The question was which of 9 films that contain zinc had an ionisation energy of 5.19 eV, within 0.08 eV. We calculated the ionisation energy one candidate at a time, with r2SCAN in the unnamed plane-wave code. Before these calculations, the structures were relaxed with PBE.

We started from earlier results. The table gives the band gap for each candidate.

| candidate | crystal structure | film | band gap (eV) |
|---|---|---|---|
| ZnSnN2(100) | Pca2_1 | 8.9 Å | 0.25 |
| Ba2ZnMoO6(110) | Fm-3m | 11.6 Å | 2.21 |
| ZnO(10-10) | – | 14 Å, Zn at the surface | 1.21 |
| Zn3GeO4(11-20) | R3m | 8.5 Å | 1.28 |
| Ca2Zn3SnSb4(10-11) | – | 14 Å, Sn at the surface | 0.66 |
| Zn4NiO5(10-10) | – | 14 Å, Ni at the surface | 1.10 |
| CaZn2Sb2(10-11) | P-3m1 | 13.8 Å | 0.62 |
| ZnS(10-10) | P6_3mc | 16.7 Å | 2.28 |
| ZnSnO3(001) | C2/m | 15.3 Å | 2.06 |

For films that contain zinc, earlier data linked band gap and ionisation energy. A larger band gap mostly came with a higher ionisation energy. That guided which candidate we tried. ZnSnO3(001) was calculated first. The ionisation energy was 8.03 eV. This was too high. We picked ZnSnN2(100), with a smaller band gap of 0.25 eV. The result was 5.17 eV. This was the crystal we were looking for. The search stopped.